**Finding a target ionisation energy among films that contain gallium**

The goal is to find, among 15 films that contain gallium, one with an ionisation energy of 6.050 eV ± 0.100 eV. Each candidate is calculated with LDA in CP2K 2026.2. Structures come from an earlier relaxation with r2SCAN. Earlier calculations give the following values of band gap for the candidates.

| candidate | crystal structure | film | band gap (eV) |
|---|---|---|---|
| AlGa4Sb5(100) | Imm2 | 4.4 Å | 1.0 |
| Al2Ga3As5(100) | I-4m2 | 6.0 Å | 0.3 |
| Sc5GaN6(010) | C2/m | 9.4 Å | 0.9 |
| Al2Ga2GeO8(001) | C2/m | 22.9 Å | 1.4 |
| GaAlAs2(100) | Pmn2_1 | 10.1 Å | 0.8 |
| GaIn2Sb3(010) | Imm2 | 13.5 Å | 0.2 |
| AlGaInAs3(10-10) | P6_3mc | 3.5 Å | 1.5 |
| GaAlN2(11-20) | R3m | 7.8 Å | 1.9 |
| Al2GaInN4(010) | Cm | 6.5 Å | 1.6 |
| GaInSb2(11-20) | R3m | 8.9 Å | 0.6 |
| Al2GaInSbAs3(010) | Cm | 10.4 Å | 0.8 |
| Al2Ga3InSb6(010) | Cm | 19.7 Å | 0.4 |
| Al5GaN6(10-10) | P31m | 14.1 Å | 3.0 |
| Ga2O3(001) | C2/m | 22.6 Å | 1.1 |
| ScGaCu2O4(11-20) | P-3m1 | 4.6 Å | 0.8 |

Earlier results for films that contain gallium show that those with a larger band gap mostly have a higher ionisation energy. This guides the choice of the next candidate. Starting with AlGaInAs3(10-10), we obtain an ionisation energy of 5.250 eV. Below the target, so the search turns to a larger band gap. GaAlN2(11-20), at 1.9 eV, yields 5.821 eV. The result is below the target. We move to a larger band gap and try Al5GaN6(10-10) (3.0 eV), which gives 6.029 eV. It is the crystal that was looked for, found after three runs.